Which pressure gives CrRuCN (P6_3mc) a density of 8.141 g/cm³, within 0.010 g/cm³? This is determined with r2SCAN in VASP 6.6.1. Runs are possible only at the following settings: 0, 2.5, 5 and 7.5 GPa.

Starting at 0 GPa gives 8.102 g/cm³. The value so far is too low. Since pressure raises the density, the next run uses 2.5 GPa, which gives 8.174 g/cm³. The search ends without a match. The results for 0 GPa and 2.5 GPa, which are neighbours, bracket 8.141 g/cm³, yet both fall outside the tolerance. The closest is 2.5 GPa at 8.174 g/cm³, and linear interpolation puts the target near 1.4 GPa.